**Which pressure brings the volume per atom of Al6AsP5 (P3m1) to a set value?**

Which pressure gives Al6AsP5 (P3m1) a volume per atom of 20.35 Å³, to within 0.04 Å³? Runs with PET-OMAD-S in UPET 0.3.1 settle the question. You can run the calculation only at 0, 1, 2 and 3 GPa.

A first calculation at 0 GPa gives 20.85 Å³. The current value is too high. From physics we know that pressure lowers the volume per atom, so 2 GPa is the sensible next choice. It yields 20.36 Å³. With this result the search is complete.